**The pressure at which ZrSiO4 (I4_1/amd) reaches the wanted longitudinal speed of sound**

Our aim was to tune the pressure until the longitudinal speed of sound of ZrSiO4 (I4_1/amd) came within 0.040 km/s of 9.241 km/s. All runs were done in VASP 6.6.1 with PBEsol. The runs were limited to 0, 5, 10 and 20 GPa, so no other settings were available to us.

The run at 20 GPa comes out at 9.561 km/s. The value from the first run, at the extreme setting, was too high. With only one direction left to go, we moved on to 5 GPa. This run gave 9.005 km/s. From a straight line through the last two runs we expect the target at about 11.4 GPa. The nearest setting is 10 GPa, giving 9.257 km/s. We stopped here, since this result is within the tolerance. In total the search took three runs.